The target is a formation energy of −3.31 eV/atom, within 0.10 eV/atom, among 16 crystals of space group P4/mmm. Each candidate is calculated in turn with PBEsol, using CP2K. Known values of the mean nearest-neighbour distance from earlier calculations are collected for all candidates here.

```
candidate	mean nearest-neighbour distance (Å)
Ba2HfTiO6	2.177
TiAlPt2	2.673
AlNiCu2	2.510
NaAs	2.979
HfAl	2.957
TiCo2Ir	2.575
NiMoSi2	2.537
La2ScTiO6	2.136
TaCo2Ir	2.607
Ba3ZnP2O	2.511
NbAlCu2	2.581
La2LuAlO6	2.102
NaBi	3.434
NaSb	3.288
HfTa2NbMo4	2.776
NbGaSn2O6	2.117
```

Among crystals of space group P4/mmm, a larger mean nearest-neighbour distance has mostly gone with a higher formation energy in earlier results, and the search uses this to choose.

The first candidate is NaSb, with a formation energy of −0.31 eV/atom. With the result too high, Ba2HfTiO6 is chosen for its smaller mean nearest-neighbour distance of 2.177 Å. It returns −3.36 eV/atom. That value meets the target of −3.31 eV/atom, so this crystal is the one looked for.